### Matching a target ionisation energy within films with (110) faces

We search 12 films with (110) faces for an ionisation energy of 9.8 eV within 0.2 eV, computing one candidate at a time with HSE06@PBE in GPAW. You start from structures that were already relaxed with r2SCAN.

The table below lists the band gap of each candidate, taken from earlier calculations.

| candidate | crystal structure | film | band gap (eV) |
|---|---|---|---|
| BaSe(110) | rock salt | 9.3 Å | 2.81 |
| SiGe(110) | zinc blende | 5.9 Å, H-capped | 2.17 |
| SrF2(110) | fluorite | 16.3 Å | 7.45 |
| YAsO4(110) | I4_1/amd | 7.5 Å | 5.49 |
| SiO2(110) | C222_1 | 4.4 Å | 7.47 |
| C(110) | diamond | 6.3 Å, H-capped | 3.01 |
| PbSe(110) | rock salt | 8.6 Å | 1.68 |
| AlAs(110) | zinc blende | 8.0 Å | 1.86 |
| Li4HN(110) | I4_1/a | 6.8 Å | 2.73 |
| SrMgSe2(110) | P4/mmm | 14.8 Å | 1.84 |
| Cs2Te3(110) | Cmc2_1 | 13.7 Å | 1.46 |
| LiCl(110) | rock salt | 7.2 Å | 6.39 |

The choice follows a trend from earlier results for films with (110) faces. Where the band gap is larger, the ionisation energy is mostly higher as well. First you compute Cs2Te3(110) and get 4.4 eV. Too low, so you choose SiO2(110), whose band gap is larger at 7.47 eV. The calculation gives 9.7 eV. That matches the target of 9.8 eV, and the search ends after two runs.